## Finding the biaxial strain in the (100) plane that gives GeO2 (rutile) a chosen density

For GeO2 (rutile), which biaxial strain in the (100) plane gives a density of 6.030 g/cm³? Within 0.005 g/cm³ is close enough. Calculations with PBEsol in GPAW 26.7.0 will tell. Only a fixed set of settings is allowed: -0.75, 0, +0.75 and +1.5 %.

To begin, we take +0.75 %. This yields 6.068 g/cm³.

So far the value is too high. Since stretching a crystal usually lowers its density, the search moves to +1.5 %. The result is 6.030 g/cm³.

This is within the tolerance, so the search ends.